This search covers 15 crystals of space group P3m1. It looks for a bulk modulus of 226 GPa, within 9 GPa. Each run is an r2SCAN calculation in the unnamed plane-wave code for a single candidate. The mean nearest-neighbour distance of each candidate is known from earlier calculations. The values are listed below.

\begin{tabular}{lr}
\hline
candidate & mean nearest-neighbour distance (Å) \\
\hline
VMoC & 2.050 \\
GaIn2N3 & 2.047 \\
ZrTiVN3 & 2.133 \\
Zn4Hg2Te3Se3 & 2.552 \\
Al3CuIr & 2.478 \\
Ga2InAs2N & 2.296 \\
CdHgTeSe & 2.720 \\
GaInSb2 & 2.709 \\
AlCuPt & 2.549 \\
ZrMoN & 2.167 \\
MgZnSe2 & 2.485 \\
V2WCN2 & 2.097 \\
Al2GaBiAs2 & 2.503 \\
ZrCdN2 & 2.192 \\
Si7GeC8 & 1.891 \\
\hline
\end{tabular}

Among crystals of space group P3m1, a larger mean nearest-neighbour distance mostly goes with a lower bulk modulus. Earlier results show this. The search uses it as a guide. The search starts with GaIn2N3. The calculated bulk modulus is 152 GPa. The result falls short. The search moves to a smaller mean nearest-neighbour distance. The candidate is Si7GeC8, at 1.891 Å. The result is 223 GPa. Its value meets the target of 226 GPa within the tolerance. The search stops with this crystal.